# Locating the biaxial strain in the (001) plane that gives Ga2In2AsP3 (Pm) a chosen mean nearest-neighbour distance

This brief seeks the biaxial strain in the (001) plane that brings the mean nearest-neighbour distance of Ga2In2AsP3 (Pm) to 2.494 Å within 0.001 Å, using optB88-vdW in SIESTA 5.4.2. Only the following settings can be calculated: -0.75, 0, +0.75 and +1.5 %.

A first run at 0 % yields 2.481 Å. So far the value is too low. It is known that stretching a crystal usually moves its atoms apart. Accordingly, +1.5 % is tried next and gives 2.494 Å. The result is close enough to the target, and no further runs are needed.